The question is at which share of Ag replaced by Na the band gap of AgCl (rock salt) reaches 6.0 eV, within 0.2 eV. Calculations with r2SCAN in GPAW answer it. The geometries come from an earlier relaxation with PBEsol. No settings other than 0, 25, 50 and 100 % were accessible to the calculations.

The first run, at 50 %, gives 1.9 eV. With the value too low and only one run so far, a second run at 0 % is needed. It yields 1.4 eV. The last step went the wrong way, so the next run is at 100 %, on the other side. It gives 6.0 eV. This is close enough to the target, and three runs suffice.